At what share of Al replaced by Sc does the mean nearest-neighbour distance of Al3GaB2N6 (Cm) reach 1.77 Å, within 0.01 Å? We answer this with PBE calculations in VASP. The settings open to us are limited to 0, 33.3, 66.7 and 100 %.

The first run, at 33.3 %, gives 1.72 Å. This falls short of the target. To find the direction, a second run at 66.7 % was needed, and it gives 1.73 Å.

That step went the right way but not far enough, so we moved on to 100 %, which gives 1.77 Å. Close enough to 1.77 Å, so the search is complete.